You want to know what biaxial strain in the (100) plane brings the minimum direct gap of Ca2GeO4 (I4/mmm) to 3.5 eV, give or take 0.1 eV. I find out with PBEsol in Quantum ESPRESSO. The available runs cover -0.75, 0, +0.75 and +1.5 %, with nothing in between.

Starting at 0 %, I get a value of 3.8 eV. The value lies above the target. To find the direction, I add a run at +0.75 %, which gives 3.7 eV.

The step helps but falls short, so +1.5 % is next. It gives 3.5 eV. It falls within the tolerance, which ends the search after three runs.